The electron affinity of films that contain sulfur and the selection of a candidate

To find which of 12 films that contain sulfur reaches an electron affinity of 3.565 eV within 0.070 eV, the candidates are calculated one by one with HSE06 in VASP. Relaxed structures were taken from a prior step with r2SCAN. Listed in the following table is the band gap of each candidate, as obtained in earlier calculations.

```
candidate	crystal structure	film	band gap (eV)
RuS2(001)	Pa-3	5.6 Å	2.035
Cd4Te2SeS(11-20)	R3m	11.0 Å	1.982
CdPb4Te4S(11-20)	R3m	6.6 Å	0.766
Cd3Se2S(001)	Immm	17.7 Å	0.225
Cd3SeS2(010)	Imm2	12.6 Å	2.228
CdS(11-20)	wurtzite	10.3 Å	2.761
Sn3TeSeS(11-20)	P3m1	8.5 Å	1.260
MgZn2CdS4(010)	Cm	7.8 Å	3.642
MnZnS2(11-20)	P3m1	5.8 Å	2.788
CuInS2(110)	I-42d	3.9 Å	2.461
TiSnS4(110)	Imma	10.0 Å	1.731
InCdSbS(11-20)	R3m	6.6 Å	1.760
```

As earlier results for films that contain sulfur show, those with a larger band gap tend to have a smaller electron affinity, which serves as a guide in choosing candidates. For InCdSbS(11-20), the first candidate, the electron affinity comes out as 3.732 eV. Next comes RuS2(001), chosen for its larger band gap of 2.035 eV because the last result was too high, and it yields 3.655 eV. A straight line through the last two results puts the target at a band gap of about 2.356 eV. Of the candidates left, CuInS2(110) comes nearest at 2.461 eV, and it gives 3.610 eV. Since the result is close enough to the target of 3.565 eV, this is the crystal sought, found after three runs.